The task is to find, among 13 palladium-doped crystals, a crystal whose change in volume per atom is 0.684 % to within 0.100 %. I run PET-OMat-S calculations in UPET for one candidate after another. The table shows the distance to the site's neighbours of the candidates, taken from earlier calculations.

| candidate | crystal structure | defect | mean distance to neighbours (Å) |
|---|---|---|---|
| Pt2SiGe | Pm | Pd-doped, cell of 32 atoms | 2.7173 |
| LiF | rock salt | Pd-doped, cell of 54 atoms | 2.2662 |
| MgAlAg2 | Heusler | Pd-doped, cell of 32 atoms | 2.7506 |
| RuSi | P4/mmm | Pd-doped, −0.8% biaxial strain in the (001) plane, cell of 32 atoms | 2.5723 |
| PtS | P4_2/mmc | Pd-doped, cell of 32 atoms | 2.3446 |
| Ti | hcp | Pd-doped, cell of 36 atoms | 2.8989 |
| Al2Au | antifluorite | Pd-doped, cell of 24 atoms | 2.5644 |
| Al4Co2NiIr | P4/mmm | Pd-doped, cell of 32 atoms | 2.7159 |
| CuAgHgSnTe4 | I-4 | Pd-doped, cell of 40 atoms | 2.6333 |
| NaPt3B | P6/mmm | Pd-doped, cell of 30 atoms | 2.1977 |
| Ir | fcc | Pd-doped, cell of 27 atoms | 2.7618 |
| Fe2CoNi3B6 | Amm2 | Pd-doped, cell of 24 atoms | 2.2282 |
| Au | fcc | Pd-doped, cell of 27 atoms | 2.9162 |

Earlier results for palladium-doped crystals show that those with a larger distance to the site's neighbours mostly have a smaller change in volume per atom. I use this to guide my choice.

For Pd-doped Pt2SiGe, the first crystal I calculate, the result is -0.077 %.

The value falls short of the target, so I move to Pd-doped RuSi, whose distance to the site's neighbours of 2.5723 Å is smaller. The calculation gives 0.954 %.

If I draw a straight line through the last two results, the target falls at a distance to the site's neighbours of about 2.6103 Å. The closest remaining candidate is Pd-doped CuAgHgSnTe4, at 2.6333 Å, and it yields 0.465 %.

Here the search comes to an end with no crystal found. Everything I have computed, read together with the rule I followed, points to a distance to the site's neighbours between 2.5723 Å and 2.6333 Å. None of the candidates I have left untried lies there. The closest value came from Pd-doped CuAgHgSnTe4, with 0.465 %.